Calculations with HSE06 in VASP are made, one candidate after another, to find which of 9 crystals that contain silicon reaches a bulk modulus of 62 GPa within 7 GPa. Listed below is the volume per atom of each candidate, as found in earlier calculations.

| candidate | volume per atom (Å³) |
|---|---|
| Cd2Si2Sb3As (C2) | 28.5 |
| ZrSiO4 (I4_1/amd) | 10.9 |
| CdSiAs2 (I-42d) | 23.9 |
| Nb4Co4SiGe3 (P-43m) | 14.8 |
| Zr2SiGeO8 (I-4m2) | 11.3 |
| TaIrSi (half-Heusler) | 17.1 |
| SiGeSn2O8 (I-4m2) | 10.9 |
| CdSiSb2 (I-42d) | 30.2 |
| SiSn (P6_3mc) | 27.0 |

Among crystals that contain silicon, a larger volume per atom has generally gone together with a lower bulk modulus in earlier results, and the search makes use of this. CdSiAs2 is calculated first and gives 70 GPa. The value lies above the target. The search therefore turns to Cd2Si2Sb3As, whose volume per atom of 28.5 Å³ is larger, and obtains 56 GPa. For Cd2Si2Sb3As the result, 56 GPa, is within the required tolerance. The search is complete after two runs.